The question is which biaxial strain in the (0001) plane brings the mean nearest-neighbour distance of SnPbTeS (R3m) to 2.961 Å, within 0.001 Å. Each run uses PBEsol in VASP. The search is limited to runs at -1.5, -1, -0.5 and 0 %.

Run one: 0 %, with 2.976 Å. The value so far is too high. Since stretching a crystal usually moves its atoms apart, the next run uses -0.5 %, which gives 2.971 Å. The last two runs, joined by a straight line, point to about -1.50 %. -1.5 % is the closest available and gives 2.961 Å. This is within tolerance of the target, 2.961 Å, and the search ends after three runs.